### AlIn3N4 (Cm): search over biaxial strain in the (001) plane for a target density

Target for AlIn3N4 (Cm): a density of 6.38 g/cm³, within 0.01 g/cm³. I change the biaxial strain in the (001) plane and calculate each setting with PBEsol in Quantum ESPRESSO. For this, I am restricted to runs at -1.5, -0.75, 0, +0.75 and +1.5 %.

Run 1 at 0 %: 6.28 g/cm³.

The current value is too low, and stretching a crystal usually lowers its density. That points me to −0.75 %, which came out at 6.33 g/cm³.

Drawing a straight line through the last two points puts the target near −1.50 %. At −1.5 %, the nearest available, the result is 6.38 g/cm³.

This is within tolerance, so the search ends after three runs.